**Finding the share of Br replaced by I that gives Ca4SiBr4 (P-43m) a chosen mean nearest-neighbour distance**

Using LDA in GPAW 26.7.0, we look for the share of Br replaced by I that brings the mean nearest-neighbour distance of Ca4SiBr4 (P-43m) to 2.94 Å, within 0.01 Å. Only the settings 0, 25, 50, 75 and 100 % are available for runs.

Starting at 100 %, the result is 3.01 Å. The first setting tried sits at the edge of the range, and the result was too high. Only settings on one side are left to try. 75 % comes next and yields 2.97 Å. Drawing a straight line through the last two results puts the target at roughly 56 %. We therefore run at 50 %, the closest setting available, and get 2.94 Å. That is close enough to the target of 2.94 Å, and the search stops after three runs.

For reference, all runs are set out here in chronological order.

```
share replaced (%)  mean nearest-neighbour distance (Å)
100                                                3.01
75                                                 2.97
50                                                 2.94
```